# Crystals that contain silicon and the search for a wanted elastic constant C13

This section searches 9 crystals that contain silicon for an elastic constant C13 of 151 GPa, with a tolerance of 4 GPa. We compute the elastic constant C13 of one candidate after another with PET-OMat-S in UPET 0.3.1. Earlier calculations give the formation energy of each candidate, as the following table lists.

| candidate | formation energy (eV/atom) |
|---|---|
| Cr2Si (P-3m1) | -0.1646 |
| SiSn2Pb (R3m) | 0.2227 |
| BeSiAs2 (I-42d) | -0.2179 |
| TiNi6Si3Ge3 (P-6m2) | -0.3838 |
| CdCoIrSi (P4mm) | -0.2759 |
| Ti3Si3N8 (R3) | -1.1036 |
| FeNiSi4 (R-3m) | -0.3502 |
| Co5Ni3SiGe3 (P3m1) | -0.2217 |
| CoRuSi4 (P4/mmm) | -0.3510 |

The choice of the next candidate follows a trend seen in earlier results for crystals that contain silicon: a higher formation energy mostly comes with a lower elastic constant C13.

The search starts with SiSn2Pb. Its elastic constant C13 is 19 GPa. The value lies below the target. We therefore choose Ti3Si3N8, with a lower formation energy of -1.1036 eV/atom, and obtain 166 GPa. Too high a value calls for a higher formation energy. With -0.3510 eV/atom, CoRuSi4 fits, and its calculation yields 152 GPa. CoRuSi4 meets the target with 152 GPa, after three runs.